**Picking one of the crystals of space group P6_3mc by its minimum optical phonon frequency**

Among 11 crystals of space group P6_3mc, which one has a minimum optical phonon frequency close to 87.72 cm⁻¹? We accept anything within 3.00 cm⁻¹. Each run is a SevenNet-l3i5 calculation in SevenNet 0.13.0. First, the known values. Earlier calculations give each candidate's bulk modulus, as listed here.

| candidate | bulk modulus (GPa) |
|---|---|
| SiSnC2 | 154.4 |
| Hg2SeS | 45.5 |
| TiSiC2 | 165.4 |
| CaCdGeP2 | 40.6 |
| MoSiC2 | 271.6 |
| Mg3Te2Se | 35.4 |
| VSiC2 | 234.0 |
| Zn3Te2Se | 47.3 |
| TiSiO4 | 105.2 |
| MgZnSe2 | 48.2 |
| ZrSiC2 | 143.5 |

For crystals of space group P6_3mc, a higher bulk modulus mostly goes with a higher minimum optical phonon frequency. That is what earlier results show. So it guides which candidate we pick. The search begins with CaCdGeP2. Its minimum optical phonon frequency is 21.08 cm⁻¹. The value is below the target. Next comes a crystal with a higher bulk modulus: VSiC2, at 234.0 GPa. Its result is 92.30 cm⁻¹. The result is too high, so the next bulk modulus should be lower. TiSiC2 has 165.4 GPa. It gives 87.63 cm⁻¹. That is close enough to the target. This crystal is the one, and it took three runs to find.